# Looking through crystals that contain molybdenum for a given elastic constant C11

Here 11 crystals that contain molybdenum are checked one at a time for an elastic constant C11 of 173.34 GPa, to within 20.00 GPa, using PET-OMat-S in UPET. Here is the formation energy of each candidate, from earlier calculations.

| candidate | structure | formation energy (eV/atom) |
|---|---|---|
| Co4Mo4SiGe3 | P-43m | -0.0882 |
| Al10WMo | P312 | -0.1930 |
| AlMoN2 | P3m1 | -0.7052 |
| VMoB4 | P-6m2 | -0.5216 |
| RuMo3Si4 | P-6m2 | -0.3669 |
| TaMoN2 | P6_3/mmc | -0.8376 |
| TaMoN | P3m1 | -0.4909 |
| TiMoSi | P3m1 | -0.0480 |
| Ta5Mo3 | P4/mmm | -0.1560 |
| Sc3MoN | Pm-3m | -0.5450 |
| Hf3Mo2N5 | R-3m | -1.1858 |

Among crystals that contain molybdenum, a higher formation energy has mostly gone with a lower elastic constant C11 in earlier results. That guides the choice here.

We start with VMoB4 and get 559.16 GPa.

That is above the target. A crystal with a higher formation energy should help, so TiMoSi (-0.0480 eV/atom) is next, giving 177.27 GPa.

This is the crystal we were looking for, so the search stops here.